## Searching crystals that contain antimony for a given mean nearest-neighbour distance

Which of 10 crystals that contain antimony has a mean nearest-neighbour distance of 2.443 Å, within 0.010 Å? The mean nearest-neighbour distance was calculated for one candidate at a time with MACE-MPA-0 in MACE.

The following table gives the previously known mean atomic mass for every candidate.

```
candidate     structure  mean atomic mass (u)
MgSiSb2          Pna2_1                    74
Ga4InSb5            I-4                   100
Ga4SbP3           P-43m                    62
In6Sb3AsP2         P31m                    99
Ga7SbAs8             Pm                    76
ZrZn4Sb2P2       P4/mmm                    73
Sr2Pd4SbAs2P       P4mm                    90
GaB3SbP3            R3m                    40
AlIn2Sb3             Pm                   104
MnCo2Sb         Heusler                    74
```

For crystals that contain antimony, earlier results indicate that the mean nearest-neighbour distance is mostly larger where the mean atomic mass is higher. The choice of candidates follows this tendency.

For MgSiSb2, the first candidate, the calculated mean nearest-neighbour distance is 2.664 Å. The next candidate is Ga4SbP3, selected for its lower mean atomic mass of 62 u, since the previous value was too high. Its result is 2.440 Å. The result falls within the tolerance, so this crystal is the one that was looked for, and the search ends after two runs.